We look among 10 sulfur-doped crystals that contain bismuth for one whose change in volume per atom is -2.308 %, to within 0.200 %. Each candidate is calculated separately with PBEsol in the unnamed plane-wave code.

The table lists the distance to the site's neighbours of every candidate, taken from earlier calculations.

<table>
<tr><th>candidate</th><th>crystal structure</th><th>defect</th><th>mean distance to neighbours (Å)</th></tr>
<tr><td>Cd2Ag3BiO6</td><td>C2/m</td><td>S-doped, cell of 36 atoms</td><td>2.47</td></tr>
<tr><td>TaBiO4</td><td>P-1</td><td>S-doped, cell of 24 atoms</td><td>2.43</td></tr>
<tr><td>SrBi2O6</td><td>P-31m</td><td>S-doped, cell of 27 atoms</td><td>2.53</td></tr>
<tr><td>Mg2BiAsO6</td><td>Cmcm</td><td>S-doped, cell of 40 atoms</td><td>2.49</td></tr>
<tr><td>Ag3BiTe4</td><td>C2/m</td><td>S-doped, cell of 24 atoms</td><td>2.79</td></tr>
<tr><td>GaBi</td><td>zinc blende</td><td>S-doped, cell of 32 atoms</td><td>2.52</td></tr>
<tr><td>TiBi2O5</td><td>Cmc2_1</td><td>S-doped, cell of 32 atoms</td><td>2.23</td></tr>
<tr><td>GaIn3BiAs3</td><td>Amm2</td><td>S-doped, cell of 32 atoms</td><td>2.67</td></tr>
<tr><td>Al4Bi2O9</td><td>Pbam</td><td>S-doped, cell of 30 atoms</td><td>2.32</td></tr>
<tr><td>MoBi6O12</td><td>R-3</td><td>S-doped, cell of 38 atoms</td><td>2.58</td></tr>
</table>

Earlier results for sulfur-doped crystals that contain bismuth show that those with a larger distance to the site's neighbours mostly have a smaller change in volume per atom. That guides the choice here.

1. First candidate: S-doped Al4Bi2O9. Its change in volume per atom comes out at 3.822 %.
2. Too high, so we go to a larger distance to the site's neighbours: S-doped Ag3BiTe4 (2.79 Å), which gives -2.799 %.
3. On a straight line through the last two points, the target needs a distance to the site's neighbours of roughly 2.76 Å. Nearest among those left: S-doped GaIn3BiAs3, at 2.67 Å. It gives 0.532 %.

After three runs, the search ends without a match. The rule behind the search, together with the results, puts the distance to the site's neighbours of the wanted crystal between 2.67 Å and 2.79 Å, and no candidate we have not yet tried lies in that interval. The nearest result was for S-doped Ag3BiTe4, with -2.799 %.